At which share of Se replaced by S does CdSe (zinc blende) have a lattice parameter a of 5.95 Å, within 0.01 Å? To find out, we run PBEsol+D3(BJ) calculations in GPAW at several settings. Here the available settings are 0, 25, 50, 75 and 100 %, and results exist for no others.

The first run, at 0 %, gives 6.01 Å. We started at one end of the available settings, and the value there is too high. Only the settings on the opposite side can help, so the next run uses 50 % and yields 5.89 Å. Taking the last two runs as points on a straight line puts the target at roughly 25 %. Running at 25 %, as near to that as the settings allow, gives 5.95 Å. The result agrees with 5.95 Å to within the tolerance, and no further runs are needed.

The table below lists every run described above, in the order in which it was carried out.

| share replaced (%) | a (Å) |
|---|---|
| 0 | 6.01 |
| 50 | 5.89 |
| 25 | 5.95 |